The aim is to find which of 10 films that contain gallium has an ionisation energy of 4.1 eV, within 0.1 eV. The ionisation energy is calculated for one candidate at a time with LDA in CP2K 2026.2. Before the calculations, the structures were relaxed using PBEsol.

Earlier calculations provide the band gap for all candidates, as listed below.

| candidate | crystal structure | film | band gap (eV) |
|---|---|---|---|
| Ga2S3(010) | Cc | 6.4 Å | 1.893 |
| Ga5As4P(11-20) | R3m | 4.0 Å | 1.545 |
| Ga2InN3(10-10) | – | 8 Å, In at the surface | 0.308 |
| Al4GaP5(100) | Imm2 | 5.8 Å | 0.302 |
| Sc2GaInN4(110) | P4/mmm | 4.5 Å | 0.181 |
| Ga2In2SbAs3(11-20) | R3m | 10.6 Å | 0.588 |
| Ga10Hg5Se6S4(010) | – | 9 Å, S at the surface | 0.831 |
| Ga2InSbAs2(11-20) | P3m1 | 8.4 Å | 0.803 |
| GaAlSb2(11-20) | R3m | 4.3 Å | 1.176 |
| ScGaN2(11-20) | R-3m | 4.7 Å | 0.169 |

For films that contain gallium, earlier results indicate that the ionisation energy is mostly higher when the band gap is larger. This rule guided the next choice.

The first candidate is Ga2InSbAs2(11-20), with an ionisation energy of 4.9 eV. The value exceeds the target. Next is ScGaN2(11-20), whose band gap is smaller, at 0.169 eV. The result is 4.2 eV. Since the result agrees with 4.1 eV, this crystal is the one that was looked for.